The thickness of a film with (001) faces required for the work function of TiSi2 (Fddd) to reach 3.975 eV, within a tolerance of 0.010 eV, is located by a series of PBE runs in Quantum ESPRESSO 7.5. Prior to these calculations, all structures were relaxed with PBEsol. Only the settings 4.3, 6.4, 8.5 and 10.6 Å were accessible to the calculations.

A value of 3.707 eV results from the initial calculation at 8.5 Å. This falls short of the target, and with only one run available the direction of change is unknown. A run at 4.3 Å gives 3.971 eV. This result is within the tolerance, so the search was concluded.